**Search of crystals that contain bismuth for a target minimum direct gap**

Candidates: 12 crystals that contain bismuth. The minimum direct gap of each is calculated in turn with LDA in VASP until one reaches 0.661 eV within 0.080 eV.

Volume per atom for each candidate, from earlier calculations:

```
candidate    structure  volume per atom (Å³)
Bi5SbTe5Se4         Cm                  30.1
Rb2LiBiCl6      P4/mmm                  28.3
NaTi2BiO6         P4mm                  11.7
Ba2TaBiO6         C2/m                  15.2
Sr2Bi2Se5        P-3m1                  28.1
BiSeBr            Pnma                  27.8
BiVO4         I4_1/amd                  13.9
Cs2AgBiF6        Fm-3m                  19.0
ZrPbBi2O6           R3                  15.1
KHf2BiO6         Fm-3m                  13.3
Na2Bi2Se3S        Imm2                  24.4
Bi2S3             R-3m                  24.7
```

The choice of candidate follows a trend seen in earlier results for crystals that contain bismuth. There, a larger volume per atom mostly comes with a smaller minimum direct gap.

Starting with ZrPbBi2O6, the calculated minimum direct gap is 2.245 eV.

The result is above the target, so the next candidate has a larger volume per atom: Bi2S3, at 24.7 Å³. It gives 0.312 eV.

From a straight line through the two latest results, the target corresponds to a volume per atom of about 23.0 Å³. The next candidate is Na2Bi2Se3S, at 24.4 Å³, with a result of 0.684 eV.

This crystal is the one sought. The search is complete.